What we want is the thickness of a film with (100) faces at which IrW (Pmma) has a density of states near the Fermi level of 0.73 states/eV per atom, give or take 0.01 states/eV per atom. To find it, we run r2SCAN calculations in VASP. Our options for the calculation are 6.7, 8.9, 11.1 and 13.3 Å. Any answer has to be one of these.

At 13.3 Å, the first calculation comes out at 0.63 states/eV per atom. Because the first run used an extreme setting and undershot, every remaining candidate lies on the same side. Next up is 11.1 Å, and it comes out at 0.66 states/eV per atom. Since the step was in the right direction but too small, 8.9 Å is next, and it gives 0.73 states/eV per atom. And that does it. At 8.9 Å the value is 0.73 states/eV per atom, close enough to 0.73 states/eV per atom, and it took three runs.